To find the biaxial strain in the (0001) plane at which Si3Ge3N8 (R3) attains a band gap of 5.20 eV, within 0.02 eV, we performed a series of evGW0@r2SCAN calculations with VASP 6.6.1. The structures entering the calculations were taken from an earlier relaxation with PBEsol. Since runs are possible only at -1.5, -0.75, 0, +0.75 and +1.5 %, the answer is restricted to these values.

We began at +1.5 %, where the calculation yields 4.69 eV. With the first run at the edge of the range giving too low a value, the search could continue in one direction only, and the run at +0.75 % then gave 4.93 eV. Drawing a straight line through the last two points suggests that the target is reached at roughly -0.09 %. At the nearest available setting, 0 %, the calculation yields 5.14 eV. Because the value moved towards the target but fell short, we went on to -0.75 %, where the calculation yields 5.24 eV. Between the neighbouring settings -0.75 % and 0 % the result passes the target of 5.20 eV, yet neither setting gives a value within the tolerance, so the search concluded without a match. The nearer result belongs to -0.75 % (5.24 eV), and interpolating linearly suggests the target would be met at about -0.45 %.